**Finding the biaxial strain in the (10-10) plane that gives Hg2TeSe (R3m) the wanted volume per atom**

What we want is the biaxial strain in the (10-10) plane at which Hg2TeSe (R3m) has a volume per atom of 32.014 Å³, give or take 0.060 Å³. To find it, we run PBEsol calculations in the unnamed plane-wave code. The runs available to us cover 0, +1, +2 and +3 %, and nothing in between.

Our first run is at +3 %, and it returns 32.467 Å³. So far the result is too high. We know that stretching a crystal usually gives it more volume. That points us to +1 %, which comes out at 31.902 Å³.

So the target lies between the results at +1 % and +3 %, and we try +2 %, in between. That gives 32.186 Å³. Between +1 % and +2 % the result crosses 32.014 Å³, but those are neighbouring settings and neither lands within the tolerance. We stop here. The best we have is +1 %, giving 31.902 Å³, and a linear estimate puts the crossing at about +1.4 %.